The goal here is to find, among 10 crystals of space group Pm that contain arsenic, one with a formation energy of -0.362 eV/atom, within 0.010 eV/atom. Candidates were calculated one after another with LDA in CP2K. The volume per atom of each candidate is known from earlier calculations and listed below.

| candidate | volume per atom (Å³) |
|---|---|
| AlGa2InAs2P2 | 22.2 |
| AlInAsP | 23.6 |
| AlGa5As6 | 22.2 |
| GaAlAs2 | 22.3 |
| Al3InSb2As2 | 26.4 |
| AlGa4In3As8 | 24.1 |
| AlGa2InSb2As2 | 26.3 |
| BiSbAsPO8 | 13.6 |
| Al2In2SbAsP2 | 24.9 |
| Al8As5P3 | 21.4 |

Within crystals of space group Pm that contain arsenic, the volume per atom and the formation energy have mostly risen together in earlier results: a larger volume per atom, a higher formation energy. That helps decide where to look.

1. A first calculation for AlGa4In3As8 yields a formation energy of -0.288 eV/atom.
2. Too high, so we looked for a smaller volume per atom. The choice is AlInAsP, whose volume per atom is 23.6 Å³, and the result is -0.361 eV/atom.

That matches the target of -0.362 eV/atom, and the search ends with this crystal.